A search of films that contain selenium for a target electron affinity

This section shows how to search a set of 11 films that contain selenium for an electron affinity of 2.98 eV, within 0.05 eV. The electron affinity of each candidate is calculated in turn with LDA in CP2K. It should be mentioned that the crystal structures were taken from an earlier relaxation with r2SCAN. The following table gives the band gap for every candidate. These values were obtained in earlier calculations.

| candidate | crystal structure | film | band gap (eV) |
|---|---|---|---|
| CdPbTeSe(11-20) | R3m | 4.3 Å | 1.59 |
| InAgSe2(11-20) | P3m1 | 6.4 Å | 0.63 |
| Mg3Se2S(10-10) | P-3m1 | 6.6 Å | 0.65 |
| Cd3Te2Se(010) | Imm2 | 6.7 Å | 1.46 |
| CdPbSeS(11-20) | R3m | 8.1 Å | 1.37 |
| CdHg2Te2Se(11-20) | P3m1 | 9.2 Å | 0.89 |
| ZnCd2Se2S(100) | I-4m2 | 6.3 Å | 1.50 |
| CaSe(001) | rock salt | 11.8 Å | 2.11 |
| MgCdSe2(11-20) | R-3m | 7.9 Å | 0.39 |
| FeAsSe(010) | P2_1/c | 5.8 Å | 0.15 |
| Hg5TeSe4(100) | I-4m2 | 8.8 Å | 0.53 |

Among films that contain selenium, a larger band gap has mostly gone together with a smaller electron affinity in earlier results. This helps us decide which candidate to try next.

For the first run we choose CdHg2Te2Se(11-20), and obtain 4.41 eV. The result exceeds the target. Following the rule of thumb, we move to a larger band gap and calculate CdPbTeSe(11-20), whose band gap is 1.59 eV. The result is 3.72 eV. This is too high, so we next choose a crystal with a larger band gap: CaSe(001), whose band gap is 2.11 eV. It gives 2.98 eV. Its value matches the target of 2.98 eV within the tolerance, so this crystal is the one we sought.